**Net spin moment per atom among single layers that contain tellurium**

Calculations with PBE+D3(BJ) in GPAW are made, one candidate after another, to find which of 9 single layers that contain tellurium reaches a net spin moment per atom of 0.184 μB within 0.020 μB. Listed below is the mean nearest-neighbour distance of each candidate, as found in earlier calculations.

| candidate | mean nearest-neighbour distance (Å) |
|---|---|
| TaVTe4 | 2.726 |
| ScVTe10 | 2.824 |
| CrSiTe3 | 2.522 |
| LaCeTe6 | 3.160 |
| CrGeTe3 | 2.593 |
| VPtTe2Se2 | 2.521 |
| CeTe3 | 3.147 |
| Cr2SiGeTe6 | 2.555 |
| CrMoGe2Te6 | 2.603 |

The selection is guided by a trend found earlier for single layers that contain tellurium: those with a larger mean nearest-neighbour distance tend to have a smaller net spin moment per atom.

1. For CrMoGe2Te6, the first candidate, the calculation yields 0.595 μB.
2. This is too high, so a crystal with a larger mean nearest-neighbour distance is taken next: CeTe3, whose mean nearest-neighbour distance is 3.147 Å. It gives 0.191 μB.

Its value lies within the tolerance, and this crystal is accordingly the one that was sought. The search required two runs.